Among 11 films that contain aluminium, we look for one with a band gap of 0.639 eV within 0.060 eV, calculating the band gap with PBEsol in the unnamed plane-wave code for one candidate at a time.

Previous calculations already determine the mean nearest-neighbour distance for every candidate, which the table summarises.

| candidate | crystal structure | film | mean nearest-neighbour distance (Å) |
|---|---|---|---|
| SrAlGe(11-20) | P-6m2 | 8.6 Å | 2.75 |
| Al5CoRu4(110) | P4/mmm | 4.2 Å | 2.50 |
| Al2O3(11-20) | R3m | 9.0 Å | 1.80 |
| Al3GaP2N2(11-20) | P3m1 | 7.0 Å | 2.02 |
| AlAu4(10-11) | R-3m | 5.1 Å | 2.61 |
| AlGa2Sb3(110) | C222_1 | 11.6 Å | 2.67 |
| Al2InAs2P(100) | I-4m2 | 4.1 Å | 2.39 |
| ZnAl3C3(11-20) | R3m | 5.1 Å | 1.89 |
| AlIn2Cu3O6(010) | C2/m | 9.5 Å | 1.88 |
| Al2SbP(11-20) | P3m1 | 18.4 Å | 2.43 |
| TiNbAl2Ru4(11-20) | R-3m | 8.6 Å | 2.55 |

Earlier results establish a rule that holds for films that contain aluminium: as the mean nearest-neighbour distance rises, the band gap mostly falls. This rule steers the search.

Our first calculation, for Al2InAs2P(100), gives a band gap of 1.535 eV. The value exceeds the target, so we move to AlGa2Sb3(110), whose mean nearest-neighbour distance of 2.67 Å is larger. It gives 0.524 eV. A linear estimate from the last two results places the target near a mean nearest-neighbour distance of 2.64 Å. The nearest remaining candidate is AlAu4(10-11) (2.61 Å), which yields 0.000 eV. For AlAu4(10-11), the result departs from the target despite the rule of thumb. The mean nearest-neighbour distance alone does not determine the outcome. Since the result is too low, the next candidate has a smaller mean nearest-neighbour distance. We choose Al2SbP(11-20) (2.43 Å) and obtain 0.649 eV. The value lies within the tolerance, so this is the crystal in question and no further candidates need checking.